This section looks for the biaxial strain in its plane that brings the film height of WPCl (single layer) to 3.30 Å within 0.01 Å. Each run is a PBE calculation in Quantum ESPRESSO 7.5. Calculations are limited to this set: 0, +1, +2 and +4 %.

The first run, at 0 %, gives 3.36 Å. The first run, at the outermost setting, gave a value that is too high. With that, the search can only move in one direction. Next comes +1 %, with a result of 3.34 Å. Still short of the target, though moving the right way. At +2 %, further along, the result is 3.31 Å. That falls within the tolerance, so the search is finished.

All runs from this page are collected below, in the order in which they were done.

```
strain (%)  height (Å)
0                 3.36
1                 3.34
2                 3.31
```